The question was at which biaxial strain in the (0001) plane the volume per atom of Ga (R-3m) came to 21.42 Å³, within 0.04 Å³. This was answered by r2SCAN calculations in GPAW 26.7.0. The runs were limited to -2.25, -1.5, -0.75 and 0 %. No other settings were possible.

Started at -2.25 %. Result: 21.16 Å³.

So far the result was too low. It is known that stretching a crystal usually gives it more volume. On that basis -0.75 % was chosen next. It gave 21.64 Å³.

A straight line through the last two runs reached the target at about -1.44 %. The nearest available setting was -1.5 %, which gave 21.40 Å³.

The search ended here, since the result was inside the tolerance. Total: three runs.